Here 11 films that contain molybdenum are searched for a surface energy of 1.4 J/m², within 0.1 J/m², with one candidate at a time calculated by PBEsol in the unnamed plane-wave code.

Earlier calculations provide the mean nearest-neighbour distance for every candidate, as collected in the following table.

| candidate | crystal structure | film | mean nearest-neighbour distance (Å) |
|---|---|---|---|
| TaMoCN(11-20) | P-6m2 | 10.8 Å | 2.0443 |
| Mo3P2C(10-10) | R32 | 6.2 Å | 2.2046 |
| NbAlMo(11-20) | P3m1 | 6.8 Å | 2.6457 |
| NaMoO2(11-20) | R-3m | 4.2 Å | 2.1048 |
| WMoSi2C4(11-20) | P3m1 | 4.6 Å | 1.8728 |
| WMo2Si6(001) | C222 | 13.2 Å | 2.5058 |
| TiNi2Pt2Mo(010) | Cm | 4.1 Å | 2.4567 |
| WMo(010) | Pmm2 | 15.6 Å | 2.6769 |
| MoP(11-20) | WC type | 6.4 Å | 2.3907 |
| BaMoO4(001) | I4_1/a | 12.6 Å | 1.9256 |
| TaMoN(110) | P4/nmm | 6.5 Å | 2.1212 |

Since earlier results for films that contain molybdenum show a larger mean nearest-neighbour distance mostly going with a higher surface energy, the candidates are chosen accordingly. To begin with, BaMoO4(001) is calculated and yields 0.4 J/m². The value falls short, so the choice falls on a larger mean nearest-neighbour distance: Mo3P2C(10-10) (2.2046 Å) yields 2.5 J/m². A straight line through the last two results puts the target at a mean nearest-neighbour distance of about 2.0585 Å. Of those left, TaMoCN(11-20) comes nearest (2.0443 Å), and it gives 1.5 J/m². Since this is within the tolerance of the target value, this crystal is the one that was looked for, found after three runs.